This search covers 10 crystals of space group I-4m2. The target is a maximum atomic spin moment of 1.487 μB, with a tolerance of 0.200 μB, and I calculate the candidates singly with PBE in VASP. Here are the known values of the volume per atom for the candidates, taken from earlier calculations.

| candidate | volume per atom (Å³) |
|---|---|
| CeGd2O3 | 19.9 |
| MnPtSb | 20.3 |
| Mn3SeS2 | 23.6 |
| HfVO4 | 12.6 |
| SmGa3Ag | 20.7 |
| MnCoB2 | 8.0 |
| TiMnN | 11.6 |
| MnNiSb | 17.4 |
| NbMnN | 12.4 |
| Mn4IrSi7 | 12.5 |

For crystals of space group I-4m2, the maximum atomic spin moment is mostly larger where the volume per atom is larger, according to earlier results. This guided my choice. I started with NbMnN. Its maximum atomic spin moment comes out as 2.861 μB. The value is above the target. I therefore chose MnCoB2, with its smaller volume per atom of 8.0 Å³, and got 1.679 μB. With this result, I have found the crystal I was looking for, after two runs.